Among 11 films that contain indium, a crystal with an ionisation energy of 4.5 eV, within 0.1 eV, was sought by calculating the ionisation energy of one candidate after another with PBEsol in GPAW 26.7.0. The candidates and their band gap, as known from earlier calculations, are set out below.

| candidate | crystal structure | film | band gap (eV) |
|---|---|---|---|
| Al5InN6(010) | C2/m | 8.9 Å | 0.3 |
| In4AsP3(010) | Cm | 8.4 Å | 1.4 |
| ScInO3(0001) | R-3 | 9.6 Å | 3.0 |
| InTlS2(11-20) | R-3m | 5.8 Å | 0.8 |
| InAgS2(110) | I-42d | 8.2 Å | 1.2 |
| In3AsP2(11-20) | P3m1 | 4.2 Å | 1.6 |
| Ga3In2SbAs4(010) | Cm | 4.2 Å | 1.4 |
| GaInBAs3(11-20) | P3m1 | 5.8 Å | 0.4 |
| InI(001) | Cmcm | 11.7 Å | 1.4 |
| GaIn4Sb5(100) | Imm2 | 9.1 Å | 0.7 |
| In2AsP(11-20) | R3m | 8.5 Å | 1.1 |

Earlier results for films that contain indium show that those with a larger band gap mostly have a higher ionisation energy, and this trend guided the choice.

A calculation for ScInO3(0001), the first candidate, yields 6.5 eV. As the value is above the target, GaInBAs3(11-20) is chosen next for its smaller band gap of 0.4 eV, and it gives 4.7 eV. Too high a value calls for a smaller band gap, so Al5InN6(010), with 0.3 eV, follows and gives 4.5 eV. Its result meets the target of 4.5 eV within the tolerance, which identifies it as the crystal sought.